Target: a volume per atom of 39.668 Å³ for Ba3Sn2 (P4_32_12), within 0.010 Å³. The setting to vary is the strain along [001] under uniaxial stress. All runs use MACE-MPA-0 in MACE 0.3.16. Only -1.5, -1, -0.5 and 0 % can be used. Other settings are not available for runs.

First run: at -1 %, the value is 39.751 Å³. So far the result is too high. Since stretching a crystal usually gives it more volume, the search moves to -1.5 %. That run gives 39.662 Å³. The result meets the target of 39.668 Å³ within the tolerance. The search stops after two runs. Exactly 39.668 Å³ would lie at about -1.466 %. This follows from interpolation between the runs.